Among 11 crystals of 5 elements, one with a band gap of 2.232 eV (tolerance 0.090 eV) is wanted. Candidates are calculated singly with r2SCAN+rVV10 in VASP. All calculations start from structures relaxed with r2SCAN+D3(BJ).

For all candidates, the mean atomic mass is known in advance:

| candidate | structure | mean atomic mass (u) |
|---|---|---|
| RbKSeBr3Cl3 | R3m | 61.1 |
| TaNbW2Se7S | Pm | 102.2 |
| TaNbW2Se3S5 | Pm | 86.6 |
| ZrHf2Te3Se2S | Cm | 113.4 |
| Bi4Sb4Te5SeS6 | Pm | 111.6 |
| H5SeC9ClO | P-1 | 14.3 |
| HfPt2TeSe2S3 | Cm | 105.6 |
| RbK3Se2Br6Cl6 | R3m | 58.5 |
| H2C9S2N2Cl2 | P-1 | 16.1 |
| Bi4Sb4TeSe5S6 | Pm | 101.9 |
| NbReWSnS8 | Pmm2 | 69.8 |

For crystals of 5 elements, earlier results link a higher mean atomic mass to a smaller band gap in most cases. This trend guides which candidate is tried next.

The first candidate is Bi4Sb4Te5SeS6, with a band gap of 0.654 eV. The value falls short. RbK3Se2Br6Cl6, with a lower mean atomic mass of 58.5 u, is tried next and gives 2.177 eV. This crystal meets the target of 2.232 eV within tolerance, so the search stops.